This entry determines, by PBEsol calculations in Elk 10.4.9, the pressure at which BaTe (rock salt) attains a band gap of 1.44 eV within 0.01 eV. The available settings are limited to 0, 0.5, 1 and 2 GPa. No other settings can be run.

A first calculation at 0 GPa yields 1.47 eV.

The first run used a setting at one end of the available range, and its result was too high. Only the settings on one side of it are left, so I run 1 GPa next. It gives 1.41 eV.

Drawing a straight line through the two latest results, I expect the target at roughly 0.50 GPa. The nearest setting I can use is 0.5 GPa. It gives 1.44 eV.

This is within the tolerance, so I stop here.